# Tuning the uniaxial stress of SiC (Imm2) by strain along [010] under uniaxial stress

The question is at which strain along [010] under uniaxial stress the uniaxial stress of SiC (Imm2) reaches 3.3 GPa, within 0.4 GPa. It is answered by calculations with SevenNet-l3i5 in SevenNet 0.13.0. At settings other than -1.5, -0.75, +0.75 and +1.5 %, no runs could be done.

The first run, at −1.5 %, gives −4.2 GPa. The current result is too low, and more stretching needs more tensile stress. This fixes the side on which the next setting is chosen. At +0.75 % the calculation gives 2.1 GPa. A straight line through the last two runs reaches the target at about +1.18 %. The nearest available setting is +1.5 %, which gives 4.1 GPa. The target of 3.3 GPa falls between the results for +0.75 % and +1.5 %, two adjacent settings, and outside the tolerance of both. The result for +1.5 %, 4.1 GPa, is the closer. Connecting the two results by a straight line gives about +1.20 % as the point where the target is reached.